Finding the thickness of a film with (001) faces that gives PtSi (Pnma) a chosen surface energy

At what thickness of a film with (001) faces does the surface energy of PtSi (Pnma) reach 1.24 J/m², within 0.01 J/m²? We answer this with calculations using PET-OMat-S in UPET 0.3.1. Only the following settings are available for runs: 6, 9, 12 and 15 Å.

We begin at 15 Å and obtain 1.39 J/m².
The result at the extreme setting exceeds the target, which leaves settings on a single side. Of these, 12 Å is the next to run, and it returns 1.38 J/m².
We moved in the right direction, but not far enough. The next run, at 9 Å, gives 1.37 J/m².
Still short of the target, we go on in the same direction to 6 Å, which yields 1.24 J/m².
That is within the tolerance, and the search is complete.